This section searches for the biaxial strain in the (0001) plane at which Sr3Hf2SnO9 (P-3m1) has a volume per atom of 13.745 Å³, within 0.030 Å³. The runs use PBEsol in VASP. No values are stored for settings other than -1.6, -0.8, 0, +0.8 and +1.6 %.

A first calculation at -0.8 % yields 13.492 Å³. The value so far is too low. Since stretching a crystal usually gives it more volume, the next run uses 0 %, which gives 13.620 Å³. By a linear estimate from the last two runs, the target lies at about +0.78 %. Running at +0.8 %, the nearest available setting, gives 13.751 Å³. With 13.751 Å³ at +0.8 %, the target of 13.745 Å³ is met, and the search ends after three runs.

For reference, the runs described above appear in the following table in the sequence in which they were performed.

```
strain (%)  volume per atom (Å³)
-0.8                      13.492
0                         13.620
0.8                       13.751
```